# Picking a crystal from point defects in crystals that contain silicon by its substitution energy

Which of 16 point defects in crystals that contain silicon has a substitution energy of 1.38 eV, within 0.20 eV? To find out, the substitution energy is calculated with PET-MAD-S 1.6 in UPET 0.3.1, one candidate at a time. Each candidate's change in volume per atom has been calculated before, and those values are collected below.

| candidate | crystal structure | defect | change in volume (%) |
|---|---|---|---|
| FeSi | CsCl type | Sb-doped, cell of 32 atoms | 3.36 |
| KLaSiS4 | P2_1/m | Y-doped, cell of 28 atoms | −0.99 |
| NbSiC2 | R3m | Bi-doped, cell of 28 atoms | 4.76 |
| Si7C | P-43m | Li-doped, cell of 32 atoms | −0.87 |
| TaSiC2 | P3m1 | Ga-doped, cell of 48 atoms | 0.76 |
| CaMg7Si4 | P-43m | Al-doped, cell of 24 atoms | −1.50 |
| TiSiC2 | P3m1 | V-doped, cell of 36 atoms | −0.77 |
| ZrTiSi2 | Pmn2_1 | Al-doped, cell of 32 atoms | 0.73 |
| Co4SiGe3 | R3 | Bi-doped, cell of 32 atoms | 4.86 |
| Si3Ge2C | P3m1 | Sb-doped, cell of 24 atoms | 2.45 |
| Pd2Si | P-62m | Al-doped, cell of 27 atoms | 0.52 |
| Si13Ge3 | Cm | P-doped, cell of 32 atoms | −0.42 |
| Si7Ge5 | Cm | Al-doped, cell of 24 atoms | 0.94 |
| Al2Ga2SiO8 | C2/m | Ge-doped, cell of 26 atoms | 0.13 |
| Si2Ge | P-3m1 | C-doped, cell of 24 atoms | −5.51 |
| SiSn2C | P-4m2 | Ga-doped, cell of 32 atoms | −1.76 |

For point defects in crystals that contain silicon, previous calculations show that those with a larger change in volume per atom usually also have a higher substitution energy, and the search makes use of this trend.

1. The first candidate is Al-doped CaMg7Si4, and its substitution energy comes out at 0.82 eV.
2. That is too low, so the next candidate should have a larger change in volume per atom: P-doped Si13Ge3, with −0.42 %. It gives 0.12 eV.
3. P-doped Si13Ge3 breaks the rule of thumb by moving away from the target, so more than the change in volume per atom must be at work. The search continues nonetheless. Since the value is below the target, the search moves to a crystal with a larger change in volume per atom, namely Sb-doped Si3Ge2C (2.45 %), which gives 1.30 eV.

That falls inside the tolerance, so this is the crystal the search set out to find.